The question is at which shear strain between [110] and [001] the mean nearest-neighbour distance of BaLiF3 (cubic perovskite) reaches 2.139 Å, within 0.001 Å. We answer it with PBEsol calculations in VASP. No settings other than 0, +1.5, +3 and +4.5 % can be used for a run.

We start at 0 % and obtain 2.141 Å. The first run used a setting at one end of the available range, and its result came out too high. Only settings on one side are left to try, so the next run uses +3 %. It gives 2.135 Å. A straight line through the two latest points gives about +1.0 %. We run the nearest available setting, +1.5 %, and get 2.138 Å. The result is within the tolerance, which completes the search. In total we made three runs.